To find which of 9 crystals that contain tungsten reaches a minimum direct gap of 1.502 eV to within 0.040 eV, candidates were calculated in turn using RPBE as implemented in GPAW. Before the calculations, the structures were relaxed with rev-vdW-DF2.

The following table lists the candidates with their previously known mean atomic masses.

| candidate | mean atomic mass (u) |
|---|---|
| WMoTe4 (C2/m) | 131.7 |
| WSe2 (R3m) | 113.9 |
| WS2 (R3m) | 82.7 |
| WSiAs2O8 (Pm) | 40.8 |
| WMoTe4 (Cm) | 131.7 |
| WO2 (R3m) | 71.9 |
| WTe2 (R3m) | 146.3 |
| WMoTe2Se2 (P3m1) | 115.5 |
| WMoTeSe3 (P3m1) | 107.4 |

Earlier results for crystals that contain tungsten show that those with a higher mean atomic mass mostly have a smaller minimum direct gap, and this trend guided the choice.

Starting with WMoTeSe3, the calculation gives a minimum direct gap of 0.620 eV.

The result lies below the target, and the search moves to a lower mean atomic mass. For WSiAs2O8 (40.8 u) the calculation yields 2.166 eV.

Drawing a straight line through the last two points suggests a mean atomic mass of roughly 69.4 u, and WO2, at 71.9 u, is the closest candidate left. Its value is 1.525 eV.

This crystal is therefore the one that was sought, and the search ended there.